From 10 films with (111) faces, a crystal with a surface energy of 1.24 J/m², within 0.05 J/m², is to be found. Candidates are calculated singly with PBEsol in Quantum ESPRESSO.

From previous calculations, the mean nearest-neighbour distance is available for each candidate. These values are given below.

\begin{tabular}{lrrr}
\hline
candidate & crystal structure & film & mean nearest-neighbour distance (Å) \\
\hline
CaCl2(111) & fluorite & 3.8 Å & 2.904 \\
Au(111) & bcc & 13.1 Å & 2.736 \\
LiAu3(111) & Cu3Au type & 9.2 Å & 2.795 \\
Pd(111) & fcc & 8.9 Å & 2.739 \\
Cd3Pd(111) & Cu3Au type & 7.2 Å & 2.853 \\
LaPd3(111) & Cu3Au type & 4.8 Å & 2.801 \\
La3Mg(111) & Cu3Au type & 8.7 Å & 3.475 \\
TiZn3(111) & Cu3Au type & 8.9 Å & 2.612 \\
Nb(111) & bcc & 6.7 Å & 2.655 \\
MnPt3(111) & Cu3Au type & 4.5 Å & 2.693 \\
\hline
\end{tabular}

The choice is guided by a trend seen in earlier results for films with (111) faces: as the mean nearest-neighbour distance rises, the surface energy mostly falls.

CaCl2(111) is calculated first, giving 0.21 J/m².

Too low. A smaller mean nearest-neighbour distance is chosen next, that of Nb(111) (2.655 Å), which yields 2.66 J/m².

From a straight line through the two latest results, a mean nearest-neighbour distance of about 2.799 Å is expected. Of the remaining crystals, LaPd3(111) (2.801 Å) is nearest, giving 1.26 J/m².

The crystal sought is thus identified after three runs.